Which of 12 crystals that contain copper has a minimum direct gap of 2.215 eV, within 0.080 eV? We calculated the minimum direct gap with PBEsol in FLEUR, one candidate at a time. We took the structures from earlier relaxations with PBE. For each candidate, the table gives the known mean atomic mass.

\begin{tabular}{lr}
\hline
candidate & mean atomic mass (u) \\
\hline
InCuO2 (P6\_3/mmc) & 52.6 \\
AlInCu2O4 (P2/m) & 41.6 \\
CuAuCl2 (P4/mmm) & 82.9 \\
CuI (wurtzite) & 95.2 \\
CuScO2 (P3m1) & 35.1 \\
ScAlCu2O4 (P-3m1) & 32.9 \\
ScCuTe2 (P3m1) & 90.9 \\
CuAgCl2 (P3m1) & 60.6 \\
YCuO2 (P6\_3/mmc) & 46.1 \\
ScInCu2O4 (P-3m1) & 43.9 \\
TiCdCu2Te4 (I-42m) & 99.7 \\
CuAuCl2 (P3m1) & 82.9 \\
\hline
\end{tabular}

Among crystals that contain copper, a higher mean atomic mass mostly goes with a smaller minimum direct gap, according to earlier results. This trend guided the search.

The first candidate is CuAuCl2 (P3m1). Its minimum direct gap is 0.173 eV. The result falls short of the target. ScAlCu2O4, with its lower mean atomic mass of 32.9 u, gives 2.206 eV. This crystal meets the target of 2.215 eV, and the search ends.